This search goes through 14 crystals of space group P-3m1 to find one with a formation energy of −3.07 eV/atom within 0.08 eV/atom. The calculations use r2SCAN in GPAW 26.7.0, one crystal at a time.

The following table lists the candidates together with their known mean atomic mass.

```
candidate    mean atomic mass (u)
W3Mo5N8                      71.5
Ta3Nb3P4C2                   80.8
ScGaCu2O4                    38.2
Mg3As2                       44.6
Ta3Nb3As4C2                  95.4
Ca3Sc2HfO9                   35.5
Ti2MoCN2                     38.6
SnPb3C2                     127.4
Ti2Nb4C3                     55.9
Na2PtSi2                     59.4
In2Au9Sn                    176.8
AlGaCu2O4                    36.0
Ag3Bi2SbSe6                 111.4
Ag5AuSn6                    120.7
```

Earlier results for crystals of space group P-3m1 show that those with a higher mean atomic mass mostly have a higher formation energy. This guides the choice of the next candidate.

The first candidate is Ta3Nb3P4C2, and its formation energy comes out as −0.54 eV/atom. That is above the target, so we choose Ca3Sc2HfO9, whose mean atomic mass of 35.5 u is lower. It gives −3.07 eV/atom. The search is complete after two runs, with this crystal as the result.